## Finding the pressure that gives Ti2CN (P4/mmm) the wanted density

For Ti2CN (P4/mmm) I looked for the pressure that gives a density of 5.420 g/cm³, accepting a deviation of up to 0.007 g/cm³. The calculations were done with PBEsol in VASP. Runs are available only at 0, 2, 4, 6 and 8 GPa.

The first run, at 0 GPa, gives 5.275 g/cm³. The value so far is too low. Since pressure raises the density, I moved to 4 GPa, which gave 5.348 g/cm³. A straight line through the last two runs reaches the target at about 7.9 GPa. The nearest available setting is 8 GPa, which gives 5.418 g/cm³. That is within tolerance, so I stopped there.